Dependence of the maximum zone-centre phonon frequency without LO shift of Cu2O (Pn-3m) on strain along [110] under uniaxial stress

The question is at which strain along [110] under uniaxial stress the maximum zone-centre phonon frequency without LO shift of Cu2O (Pn-3m) comes to 664.96 cm⁻¹ to within 0.60 cm⁻¹. It is answered by calculations with PBEsol in Quantum ESPRESSO. The available settings are limited to 0, +1.5, +3 and +4.5 %, and each run uses one of these.

An initial run at 0 % returns 661.64 cm⁻¹. Since the result at the extreme setting was already too low, the search continues on the one remaining side with +3 %, which gives 671.96 cm⁻¹. Estimate (straight line through the last two runs): about +1.0 %. Next run at +1.5 %, nearest available. Result: 664.90 cm⁻¹. With this result inside the tolerance, the search is concluded.

Each of the runs described is set out in the table that follows, in the order performed.

```
strain (%)	max. phonon at Γ, no LO shift (cm⁻¹)
0	661.64
3	671.96
1.5	664.90
```